Selecting a crystal with a target maximum zone-centre phonon frequency without LO shift from crystals that contain indium

We searched 8 crystals that contain indium for a crystal whose maximum zone-centre phonon frequency without LO shift equals 585 cm⁻¹ to within 20 cm⁻¹, calculating one candidate at a time with MACE-MPA-0 in MACE.

The table below gives the bulk modulus for each candidate, as obtained in previous calculations.

| candidate | bulk modulus (GPa) |
|---|---|
| AlGa4InN6 (Cm) | 155.1 |
| In4C3 (R-3m) | 59.7 |
| Ga3InSb4 (P3m1) | 46.5 |
| ScInBi2O6 (R3) | 83.9 |
| AlInFe2Co4 (R-3m) | 190.1 |
| InAgBi2 (P-6m2) | 43.9 |
| AlIn2As2P (Cm) | 66.4 |
| In3AgSe2N2 (P-4m2) | 72.2 |

Candidates were selected using the trend found earlier for crystals that contain indium: a higher bulk modulus mostly came with a higher maximum zone-centre phonon frequency without LO shift. The initial candidate, AlIn2As2P, gave a maximum zone-centre phonon frequency without LO shift of 402 cm⁻¹. The result was too low, so a crystal with a higher bulk modulus was chosen next: ScInBi2O6, with a bulk modulus of 83.9 GPa. It gave 576 cm⁻¹. This value agreed with the target of 585 cm⁻¹ within the tolerance, and the crystal was taken as the one sought.